The question is simple to state: what biaxial strain in the (0001) plane gives CdCN2 (R-3m) a band gap of 3.206 eV, to within 0.008 eV? Calculations with MN12-SX in VASP provide the answer. Before these calculations, I relaxed the crystal structures with r2SCAN. For this question, I am limited to -1, -0.5, 0, +0.5 and +1 %.

I start with a run at -0.5 % and obtain 3.329 eV. Since the result lies above the target and one run says nothing about the direction, I add a run at -1 %, which gives 3.359 eV. The linear estimate from the last two runs puts the target at about +1.55 %. The nearest setting I can use is +1 %, and there I get 3.204 eV. This result lies within the tolerance of the target value, so no further run is needed.

I collect every run described above in the following table, in the order in which they were made.

| strain (%) | band gap (eV) |
|---|---|
| -0.5 | 3.329 |
| -1 | 3.359 |
| 1 | 3.204 |